This search looked for a crystal among 11 crystals that contain tin whose band gap was 1.83 eV to within 0.10 eV. Each candidate was calculated separately with r2SCAN+rVV10 in the unnamed code. The following values of volume per atom, one per candidate, came from earlier calculations.

```
candidate	volume per atom (Å³)
Cd4SiGeSn2O12 (R-3)	10.9
K2SnPbI6 (P4/mmm)	48.0
SiGeSn2O8 (P2)	10.0
AuPd2Sn (Heusler)	16.6
MgSnO2 (P4mm)	17.3
Sr2GeSnF8 (P4mm)	14.7
Si4Sn (R3m)	22.7
Ti3SnPb2O9 (P-3m1)	12.0
Ge3Sn (P-4m2)	25.5
HfSiSn2O8 (P2)	10.8
GeSnCO (P3m1)	15.2
```

For crystals that contain tin, earlier results indicated that band gap mostly fell as volume per atom rose, with a larger volume per atom giving a smaller band gap. Candidates were chosen accordingly. For the first candidate, Ge3Sn, the calculated band gap was 0.00 eV. The result was below the target, so the next candidate had a smaller volume per atom. This was Ti3SnPb2O9 (12.0 Å³), which gave 1.59 eV. A straight line through the last two results put the target at a volume per atom of about 10.0 Å³. Of the remaining candidates, SiGeSn2O8 came nearest, with 10.0 Å³, and it gave 2.96 eV. The value was too high. The search moved to a larger volume per atom with Cd4SiGeSn2O12 (10.9 Å³), which gave 1.92 eV. This crystal was within the tolerance of the target, and the search ended after four runs.